Tuning the in-plane stress of Ga4InN5 (R3m) by biaxial strain in the (0001) plane

The question is which biaxial strain in the (0001) plane gives Ga4InN5 (R3m) an in-plane stress of 7.16 GPa, allowing 0.90 GPa. It is settled by PBEsol calculations in SIESTA. Calculations are available only at the following settings: -3, -1.5, +1.5 and +3 %.

At -3 %, the starting point, the result is -11.92 GPa. The value so far is too low. Since more stretching needs more tensile stress, the next setting is +1.5 %, on the side this points to. It gives 5.07 GPa. A further step in the same direction, to +3 %, returns 9.62 GPa. No setting meets the target. Neighbouring settings +1.5 % and +3 % give results on either side of 7.16 GPa, both outside the tolerance. Of the two, +1.5 % comes closest with 5.07 GPa, and a linear interpolation places the target at about +2.2 %.